Using PBE in Quantum ESPRESSO, we went through 10 crystals that contain oxygen one candidate at a time, looking for one with a density of 7.344 g/cm³, within 0.200 g/cm³. The mean atomic mass of each candidate is already available, as the following table shows.

```
candidate                  mean atomic mass (u)
Ba2SrSn3O9 (P-3m1)                        57.49
SrLi8CdB4O12 (P2/m)                       18.88
In2CO (P4/mmm)                            64.41
SiGe3O8 (P2)                              31.16
ZrSiO4 (P321)                             30.55
MgZnGe4O10 (Amm2)                         33.76
SnPbSO2 (P4/mmm)                          77.99
LiFeO2 (R3m)                              23.70
CsNaH2O2 (Pm)                             31.65
SrMnO3 (cubic perovskite)                 38.11
```

Earlier results for crystals that contain oxygen show that those with a higher mean atomic mass mostly have a higher density, and we use this to guide the choice among them.

The first candidate is CsNaH2O2, with a density of 2.649 g/cm³. The value lies below the target, so we move to SnPbSO2, whose higher mean atomic mass of 77.99 u should help. It gives 7.373 g/cm³. SnPbSO2 gives 7.373 g/cm³, close enough to 7.344 g/cm³, and is the answer after two runs.